**Tuning the formation energy of Ga4Se3S (Cm) by share of Se replaced by Te**

This search finds the share of Se replaced by Te for which Ga4Se3S (Cm) reaches a formation energy of -0.627 eV/atom, with a tolerance of 0.010 eV/atom. Runs use r2SCAN+D3(BJ) in the unnamed code. Runs are possible only at 0, 33.3, 66.7 and 100 %.

A first calculation at 100 % yields -0.484 eV/atom. The first run already used a setting at the end of the range, and its value came out too high. That leaves only the settings on one side of it, so the next run uses 33.3 %. It gives -0.624 eV/atom. With this result inside the tolerance, the search ends. It took two runs.